# Matching a target minimum direct gap within a set of crystals of space group P-6m2

We search 16 crystals of space group P-6m2 for a crystal with a minimum direct gap of 6.27 eV, accepting deviations up to 0.20 eV. Each candidate is calculated separately with PBE in GPAW.

Values of the formation energy from earlier calculations are available for all candidates and are listed below.

```
candidate,formation energy (eV/atom)
CsRbMg2I6,-1.389
Cs3ICl2,-1.864
SiGeO4,-2.039
CsRbMg2Br6,-1.742
Cs3Br2Cl,-1.901
CsBa2PCl2,-1.719
BaCaO2,-2.527
Cs3IBr2,-1.788
Sc2BeP2S,-0.953
KCaCO3F,-2.447
SrCaO2,-2.677
CsRbMg2F6,-3.184
Sc2Se2S,-1.548
CsRbMg2Cl6,-1.997
KBa2PCl2,-1.712
Cs6IClO2,-1.341
```

In earlier results for crystals of space group P-6m2, those with a higher formation energy have mostly shown a smaller minimum direct gap, and the selection of candidates relies on this.

As the first candidate we take KCaCO3F. Its minimum direct gap comes out at 4.38 eV. This is too low, so the next candidate should have a lower formation energy. We choose CsRbMg2F6, whose formation energy is −3.184 eV/atom, and obtain 6.39 eV. Since the value falls inside the tolerance, the search ends here with this crystal as the one sought.